For SrAg2Si2 (I4/mmm), I need the biaxial strain in the (001) plane that brings the density to 5.796 g/cm³, within 0.010 g/cm³. The runs use PET-MAD-S 1.6 in UPET. Runs are possible at 0, +1, +2 and +3 % only.

At 0 % the result is 5.901 g/cm³. The value so far is too high. Since stretching a crystal usually lowers its density, I moved to +2 %, which gave 5.764 g/cm³. The target sits between the results at 0 % and +2 %. So I run +1 %. Result: 5.832 g/cm³. I found no setting within the tolerance. Between the neighbours +1 % and +2 % the result passes 5.796 g/cm³, at about +1.5 % if I draw a straight line. The nearer of the two is +2 %, with 5.764 g/cm³.